The task: find, among 14 crystals that contain hafnium, a crystal whose density equals 7.19 g/cm³ to within 0.20 g/cm³. PBE calculations in SIESTA handle one candidate at a time.

The mean atomic mass is known beforehand for every candidate, as the table shows.

```
candidate	structure	mean atomic mass (u)
ZrHf2RuN4	Pmmm	75.7
Hf4ZnAlGa5Ag	P-1	105.2
HfSn3O8	Cmmm	55.2
HfO2	P4_2/nmc	70.2
HfO2	Pbcn	70.2
ScZr2HfN	Cmc2_1	84.0
HfCrN2	Pmm2	64.6
HfSi2SnC2	Imm2	62.9
HfPbO4	Cmmm	74.9
Hf3SiO8	Immm	57.6
Sr2HfTiO6	Amm2	49.8
HfFePdSi2	I-4m2	79.4
SrHf2PbO6	P4mm	74.8
ZrHf3N4	R-3m	85.3
```

We let earlier results guide the choice: for crystals that contain hafnium, the density is mostly higher where the mean atomic mass is higher.

HfFePdSi2 comes first. Its density is 8.94 g/cm³. We need a lower mean atomic mass and take HfCrN2, with 64.6 u. It returns 10.60 g/cm³. Contrary to the rule, HfCrN2 lands further from the target, so other factors besides the mean atomic mass matter. We continue. We need a lower mean atomic mass and take Sr2HfTiO6, with 49.8 u. It returns 6.16 g/cm³. A straight line through the last two results places the target at a mean atomic mass of about 53.2 u. Among the remaining candidates, HfSn3O8 comes nearest, with 55.2 u, and gives 7.06 g/cm³. With this the target 7.19 g/cm³ is reached, and this crystal is our answer. The search uses four runs.